For Lu (hcp), the aim is a c-axis Drude plasma energy of 6.08 eV, within 0.03 eV, by adjusting the pressure. Each run is calculated with PBEsol in VASP. Runs could be performed at 0, 2, 4 and 6 GPa and at no other settings.

The search starts at 2 GPa, which gives 5.72 eV. With the value too low and only one run so far, a second run at 4 GPa is needed. It yields 5.90 eV. A straight line through the last two runs reaches the target at about 6.0 GPa. The nearest available setting, 6 GPa, gives 6.07 eV. This lies within the tolerance, and the search ends after three runs.